Calculations with rSCAN in VASP 6.6.1 are used to establish the share of Pd replaced by Co that gives Pd (fcc) a density of 11.11 g/cm³, to within 0.10 g/cm³. Calculations are available only at the settings 0, 25, 50, 75 and 100 %.

The first run, at 0 %, gives 11.85 g/cm³.

At the outermost setting used in the first run, the value came out too high, which leaves only the settings on one side. Of these, 50 % is taken next and gives 10.48 g/cm³.

On a straight line through the last two results the target lies near 27 %. This is approximated by 25 %, which gives 11.16 g/cm³.

The result agrees with the target, 11.11 g/cm³, to within the tolerance. The search is therefore stopped.